The target is a density of 6.245 g/cm³ for Ta2Se5 (Cmmm), to within 0.010 g/cm³. Runs with PBE in VASP at different values of the pressure are used to locate it. The calculations are restricted to the following settings: 0, 0.5, 1, 1.5 and 2 GPa.

The initial setting is 0.5 GPa, and it gives 6.292 g/cm³. With the value too high, the choice of the next setting follows from the fact that pressure raises the density. Accordingly, 0 GPa is tried next, and it yields 6.240 g/cm³. The search is therefore complete after two runs. Between the runs, the interpolated setting for exactly 6.245 g/cm³ is about 0.048 GPa.